**SiO2 (P3_221): finding the thickness of a film with (0001) faces that gives the wanted mean nearest-neighbour distance**

The question here is which thickness of a film with (0001) faces brings the mean nearest-neighbour distance of SiO2 (P3_221) to 1.5656 Å, within 0.0020 Å. I ran r2SCAN in the unnamed code to find it. The available runs cover 5.4, 9.1, 12.7 and 16.3 Å and nothing in between.

Starting at 16.3 Å, I obtain 1.5960 Å. My first run used a setting at one end of the available range, and the value came out too high. That left only the settings on one side. I ran 12.7 Å next, and it gave 1.5915 Å. Right direction, but not far enough. At 9.1 Å the result is 1.5833 Å. I go further in the same direction, to 5.4 Å, and obtain 1.5651 Å. This lies close enough to the target of 1.5656 Å, and I stopped after four runs.